# Screening crystals that contain oxygen by volume per atom

Here we go through 9 crystals that contain oxygen, calculating the volume per atom of one at a time with MACE-MPA-0+D3(BJ) in MACE, until one reaches 15.4 Å³ within 0.2 Å³.

We already know the mean atomic mass of all candidates. It is listed here.

| candidate | mean atomic mass (u) |
|---|---|
| MgIn4CdO8 (F-43m) | 51.71 |
| CaSnO3 (R3m) | 41.36 |
| Ba2YNbO6 (Fm-3m) | 55.25 |
| Hg2TeO3 (Pma2) | 96.13 |
| Mg4TiSiO8 (F-43m) | 21.51 |
| Ba2LaTaO6 (C2/m) | 69.05 |
| LaLuNb2O8 (C2) | 52.31 |
| Ce3ZrO8 (C2/m) | 53.30 |
| Zr2HfGeO8 (P2/m) | 46.80 |

The choice is guided by a trend seen in earlier results for crystals that contain oxygen: a higher mean atomic mass mostly means a larger volume per atom.

We start with LaLuNb2O8, which gives 12.9 Å³. We need a higher value, so we choose Ba2LaTaO6 with its higher mean atomic mass of 69.05 u. It gives 16.3 Å³. Since the value is too high, we move to Ba2YNbO6, which has a lower mean atomic mass (55.25 u). The result is 15.4 Å³. The search ends here, since this crystal is the one sought.